Among 11 crystals of three elements, one was sought whose minimum direct gap came to 1.65 eV, to within 0.10 eV. The candidates were calculated one by one with r2SCAN+D3(BJ), using VASP.

The table below lists the mean nearest-neighbour distance of the candidates, taken from earlier calculations.

```
candidate          mean nearest-neighbour distance (Å)
WMoSe4 (Cm)                                       2.53
HfTeSe (P6_3mc)                                   2.75
Mo2Se3S (P3m1)                                    2.49
H3CBr (P2_1/c)                                    1.26
Ca4P2O (I4/mmm)                                   2.51
SiGeS4 (I4_1/a)                                   2.16
Mg4SiGe (R-3m)                                    2.73
NbS2Cl2 (C2/m)                                    2.32
Al3Ga2As5 (I-4m2)                                 2.44
GaInS3 (Cmc2_1)                                   2.33
MgSiN2 (Pna2_1)                                   1.82
```

For crystals of three elements, earlier work had found that the minimum direct gap tended to be smaller when the mean nearest-neighbour distance was larger. This served as a guide in choosing candidates.

The first candidate was Mg4SiGe, whose minimum direct gap came out at 1.16 eV.

Too low a value led to WMoSe4, whose mean nearest-neighbour distance of 2.53 Å was smaller. The calculation gave 1.47 eV.

A straight line through the last two results put the target at a mean nearest-neighbour distance of about 2.41 Å. Of the candidates left, Al3Ga2As5 came nearest, at 2.44 Å, and it gave 1.65 eV.

It was thus the crystal that had been looked for, with a result matching the target of 1.65 eV.